### Adjusting the pressure to set the density of AlCdS2Cl (P2/m)

Using SevenNet-l3i5 in SevenNet, we look for the pressure at which the density of AlCdS2Cl (P2/m) equals 3.49 g/cm³ to within 0.02 g/cm³. For this question the available settings are 0, 1.5, 3 and 4.5 GPa. Intermediate values cannot be run.

We start at 3 GPa and obtain 3.62 g/cm³.

The result so far is too high, and pressure raises the density. On that basis the search continues with 1.5 GPa, which returns 3.49 g/cm³.

That is close enough to the target of 3.49 g/cm³, and the search stops after two runs.